In this exercise we ask at which pressure the density of LiCuS (half-Heusler) reaches 4.7 g/cm³, within 0.1 g/cm³. We answer it with PET-OMAD-S calculations in UPET 0.3.1. Keep in mind that results can be obtained for 0, 4, 8 and 12 GPa only, so those are the settings we can check.

The first run, at 0 GPa, gives 4.2 g/cm³. The value so far is too low. Since pressure raises the density, the next setting should be 4 GPa. It gives 4.4 g/cm³.

The direction was right, so we continue further, to 8 GPa. The result is 4.5 g/cm³. We moved in the right direction, just not far enough. The next run, at 12 GPa, gives 4.7 g/cm³. The result falls within the tolerance, so the search is finished after four runs.